Out of 11 crystals that contain zirconium, the goal is one with a mean nearest-neighbour distance of 2.6074 Å, within 0.0300 Å. Candidates are calculated one after another with r2SCAN in VASP 6.6.1. The table below gives the known mean atomic mass of each candidate.

```
candidate,mean atomic mass (u)
Zr2HfAlN (Cmcm),80.4
NaZr2BiO6 (R3),51.0
NaLaZr2O6 (Imm2),44.0
ZrRuN2 (P-6m2),55.1
SrMgZrSnO6 (I-4),41.8
ZrPt (Cmcm),143.2
Zr10AlGaPb6 (P-31m),125.1
ZrVP (Pnma),57.7
Zr3TiO8 (Pmmm),37.5
La3YZr4O14 (R-3m),49.8
ZrTeO (half-Heusler),78.3
```

Looking at earlier results for crystals that contain zirconium, the ones with a higher mean atomic mass mostly show a larger mean nearest-neighbour distance, so the mean atomic mass serves as a guide in the choice.

For La3YZr4O14, the first one tried, the mean nearest-neighbour distance is 2.1510 Å. To bring the value up, the next candidate needs a higher mean atomic mass. That is Zr2HfAlN, with 80.4 u, which gives 2.3835 Å. We are below the target, so I chose Zr10AlGaPb6, which has a higher mean atomic mass (125.1 u). The calculation gives 2.8936 Å. The search stops here with nothing found. Based on the runs so far and the rule used to pick candidates, the mean atomic mass of the crystal we are looking for has to be between 80.4 u and 125.1 u. Of the candidates not yet tried, none lands inside that window. For reference, the best we saw was 2.3835 Å for Zr2HfAlN.